Ga3InO6 (R3): the biaxial strain in the (0001) plane required for a prescribed mean nearest-neighbour distance

To determine at which biaxial strain in the (0001) plane the mean nearest-neighbour distance of Ga3InO6 (R3) comes to 1.9645 Å (within 0.0020 Å), we performed a series of PET-OMat-S calculations with UPET. Runs can be carried out only at -1.2, 0, +1.2 and +2.4 %, with no intermediate settings.

At 0 %, the initial run returns 1.9772 Å. It is known that stretching a crystal usually moves its atoms apart. As the value reached so far is too high, the search moves to the side this points to, where -1.2 % gives 1.9658 Å. This value is within the tolerance, so the search ends after two runs.